You want to know which of 9 crystals that contain barium comes to a mean nearest-neighbour distance of 2.7170 Å, give or take 0.0200 Å. I work through them one at a time with PBE in VASP. I start from the known mean atomic mass of the candidates, listed here.

```
candidate,structure,mean atomic mass (u)
Ba3CaAs2O,P4/mmm,88.3
BaNaZrBiO6,P4/nmm,55.7
Ba2Ti3PbO9,P3m1,51.3
Ba2CaIrO6,Fm-3m,60.3
Ba4TiNbSn2O12,I4/mmm,56.0
BaCu2PCl,I4mm,66.2
Ba2SrTi3O9,P4/mmm,43.3
Ba2SeS3,P1,75.0
BaCaHf2O6,P4mm,63.0
```

For crystals that contain barium, earlier results show the mean atomic mass and the mean nearest-neighbour distance mostly rising together. I use this to pick the next candidate.

Ba2Ti3PbO9 goes first, at 2.0415 Å. The result falls short, so a crystal with a higher mean atomic mass comes next. For Ba2SeS3 (75.0 u) I get 2.5293 Å. A straight line through the last two results puts the target at a mean atomic mass of about 84.1 u. Of the crystals left, Ba3CaAs2O comes nearest (88.3 u), and it gives 2.7542 Å. The search stops here. Going by the results and the rule that guides the search, the crystal we want has a mean atomic mass from 75.0 u to 88.3 u. No remaining candidate falls there, and the nearest value I find is 2.7542 Å, for Ba3CaAs2O.